### The biaxial strain in the (0001) plane at which MoSeS (P-3m1) reaches a target density

The density of MoSeS (P-3m1) is calculated at several values of biaxial strain in the (0001) plane with PBE+D3(BJ) in GPAW 26.7.0, until it reaches 6.27 g/cm³ to within 0.03 g/cm³. The settings open to calculation are limited to -4.5, -3, -1.5 and 0 %.

The initial calculation, at -4.5 %, returns 6.69 g/cm³. At this stage the result is too high. It is known that stretching a crystal usually lowers its density, so the search moved to -1.5 %, which gave 6.36 g/cm³. A straight line through the last two runs reaches the target at about -0.7 %. The nearest available setting is 0 %, which gives 6.21 g/cm³. No setting meets the tolerance. The target of 6.27 g/cm³ lies between the results for the neighbouring settings -1.5 % and 0 %, but neither is close enough. The nearer is 0 %, with 6.21 g/cm³, and a straight line between the two results reaches the target at about -0.6 %.